# The volume per atom of Si5GeSnC5 (P3m1) and the biaxial strain in the (0001) plane needed to hit the target

My goal was a volume per atom of 12.951 Å³ for Si5GeSnC5 (P3m1), within 0.020 Å³, by adjusting the biaxial strain in the (0001) plane. I did the calculations in UPET at the PET-OMat-S level. Of all the settings, only -1, -0.5, 0, +0.5 and +1 % are open to me for runs.

I started at 0 % and got 12.805 Å³.

The last result was too low, and since stretching a crystal usually gives it more volume, +1 % was the sensible next setting. That run gave 12.988 Å³.

The results at 0 % and +1 % enclose the target, and a run at +0.5 % between them gave 12.893 Å³.

I could not find a setting within the tolerance. The target, 12.951 Å³, lies between what I got for +0.5 % and for +1 %, which are next to each other in the list. +1 % is closer, with 12.988 Å³, and linear interpolation suggests the target would be reached near +0.81 %.

The table below collects the runs described above, in the order in which I made them.

| strain (%) | volume per atom (Å³) |
|---|---|
| 0 | 12.805 |
| 1 | 12.988 |
| 0.5 | 12.893 |